# Search for a wanted density of states near the Fermi level among crystals of space group R-3m

Among 9 crystals of space group R-3m, the task is to find one with a density of states near the Fermi level of 0.366 states/eV per atom, within 0.008 states/eV per atom. The density of states near the Fermi level is calculated with vdW-DF-cx in VASP 6.6.1, one candidate at a time.

The table below lists the mean nearest-neighbour distance of every candidate, taken from earlier calculations.

```
candidate  mean nearest-neighbour distance (Å)
AgPd                                     2.797
Zn2SeS                                   2.566
CuSn                                     2.741
Zr2Ti2CN3                                2.200
CuAg                                     2.694
CuPd                                     2.623
AuPd                                     2.813
Zr2Hf2CN3                                2.261
SiSn                                     2.551
```

The selection is guided by a trend seen in earlier results for crystals of space group R-3m: a larger mean nearest-neighbour distance mostly comes with a higher density of states near the Fermi level. A first calculation for Zn2SeS gives a density of states near the Fermi level of 0.225 states/eV per atom. Since the value is too low, the next choice is AgPd, with a larger mean nearest-neighbour distance of 2.797 Å. The result is 0.473 states/eV per atom. A linear estimate from the last two results places the target near a mean nearest-neighbour distance of 2.697 Å. The closest remaining candidate is CuAg (2.694 Å), which gives 0.284 states/eV per atom. From the last two results, a straight line reaches the target at a mean nearest-neighbour distance of roughly 2.739 Å. The remaining candidate closest to this is CuSn, at 2.741 Å, and it gives 0.361 states/eV per atom. This is the crystal the search was looking for.